Using Quantum ESPRESSO with PBEsol, we search for the biaxial strain in the (001) plane giving Si3GeO8 (Pmmm) a band gap of 3.92 eV, within 0.03 eV. Any run has to use one of 0, +0.8, +1.6 and +2.4 %.

The first run, at +0.8 %, gives 3.71 eV. The value is below the target. With only one point, the direction is unclear, so we try 0 % and get 3.91 eV. Since this falls within the tolerance, no further run is needed.